# Looking for the right density of states near the Fermi level among crystals of space group F-43m that contain tin

Among 9 crystals of space group F-43m that contain tin, the aim is one with a density of states near the Fermi level of 0.28 states/eV per atom, give or take 0.02 states/eV per atom. The density of states near the Fermi level is calculated with revPBE in GPAW 26.7.0 for one candidate after another.

Previous calculations supply the volume per atom for all of the candidates, collected here.

```
candidate  volume per atom (Å³)
Ni2CuSn                   13.76
Ni2AuSn                   15.57
CoNi2Sn                   13.35
Ni2AgSn                   15.39
Ni2PdSn                   14.63
LiMgPtSn                  17.46
CuAuPtSn                  17.30
Cu2AgSn                   16.92
InAuPtSn                  20.64
```

Guided by earlier results for crystals of space group F-43m that contain tin, the search relies on the finding that those with a larger volume per atom mostly show a lower density of states near the Fermi level.

The first candidate is Ni2CuSn, and its density of states near the Fermi level comes out as 0.59 states/eV per atom. Too high, then. Next is Ni2AuSn, whose volume per atom of 15.57 Å³ is larger, and it yields 0.66 states/eV per atom. With Ni2AuSn, the value drifts away from the target despite the rule of thumb. So volume per atom is only part of the picture, and the search carries on. Since the value is above the target, LiMgPtSn follows, its volume per atom of 17.46 Å³ being larger. It returns 0.28 states/eV per atom. This crystal fits, and the search ends here.